We want to find, among 11 crystals that contain nitrogen, one with a volume per atom of 9.403 Å³, give or take 0.600 Å³. Candidates are calculated one after another with PET-MAD-S 1.6 in UPET 0.3.1. The table below gives the mean atomic mass of each candidate, which is already known.

| candidate | mean atomic mass (u) |
|---|---|
| Ba2ZnAsN (P2_1/m) | 85.79 |
| CsCuSnN2 (P-4m2) | 68.64 |
| Al3BN4 (Pm) | 18.47 |
| Y2Sc2GaN5 (I4/mmm) | 40.75 |
| AlGaB2N4 (P3m1) | 21.79 |
| In4AsP2N (R3m) | 76.27 |
| Ta5MoN6 (P-6m2) | 90.40 |
| ZrHf3N4 (C2/m) | 85.34 |
| Al2In4As3N3 (P3m1) | 65.00 |
| AlBPN (P3m1) | 20.69 |
| Ga2InB2N5 (I-4m2) | 34.59 |

Among crystals that contain nitrogen, a higher mean atomic mass has mostly gone with a larger volume per atom in earlier results. We use this to choose the next candidate.

The first candidate is In4AsP2N, and its volume per atom comes out as 23.590 Å³.

Since the value is too high, a crystal with a lower mean atomic mass comes next. That is Al3BN4, at 18.47 u, and it yields 9.236 Å³.

This is the crystal in question, found after two runs.